## Be2SiSnAs4 (I-4) and share of As replaced by Sb: a step-by-step search for a wanted shear modulus

Our question is at what share of As replaced by Sb the shear modulus of Be2SiSnAs4 (I-4) reaches 34.4 GPa, allowing a tolerance of 0.7 GPa. To answer it, we run calculations with PBEsol in VASP. Only 0, 25, 50, 75 and 100 % are available as settings for the runs, and any answer must be chosen from among them.

At 75 %, the starting point of the search, the result is 37.4 GPa.

The value is above the target. Since one run does not show the direction, we try 100 % next and get 34.6 GPa.

That is close enough to 34.4 GPa, so the answer is 100 %, where the value is 34.6 GPa. Altogether we needed two runs.